At what pressure does the lattice parameter c of NbMoN2 (P-3m1) reach 5.7340 Å, within 0.0030 Å? Calculations with r2SCAN in VASP answer this. We may pick from 0, 5, 10 and 15 GPa. No other setting can be run.

We start at 10 GPa. The result is 5.7151 Å. Here the result is too low. It is known that pressure usually shortens the lattice parameters. Following this, we try 5 GPa. It yields 5.7335 Å. That is close enough to 5.7340 Å. The search stops after two runs.